The aim was to find the pressure at which the Drude plasma energy of AlNi (CsCl type) reached 7.185 eV, within 0.007 eV. Each run was a PBE calculation in VASP. The settings open to the runs were limited to 0, 1.5, 3 and 6 GPa.

The first run, at 1.5 GPa, gave 7.159 eV. The value fell short of the target, and one run alone gave no direction. A run at 6 GPa followed and gave 7.272 eV. The straight line through the two latest points met the target at about 2.5 GPa. At 3 GPa, the nearest available setting, the result was 7.190 eV. This met the target within the tolerance. In all, three runs were made.